We want a minimum direct gap of 0.40 eV for Si3Ge5 (P3m1), within 0.01 eV. The setting to change is the pressure. All runs are PBE calculations in FLEUR MaX-R8.1. We can only run the calculation at 0, 2, 4 and 6 GPa. No other settings are available.

The first run, at 0 GPa, gives 0.25 eV.

The first setting lies at the end of the range. Its value is too low. So the search continues on the one side that is left, with 2 GPa. This gives 0.33 eV.

A straight line through the last two runs reaches the target at about 3.8 GPa. The nearest available setting is 4 GPa. It gives 0.39 eV.

That is close enough. 4 GPa gives 0.39 eV, which matches the target of 0.40 eV.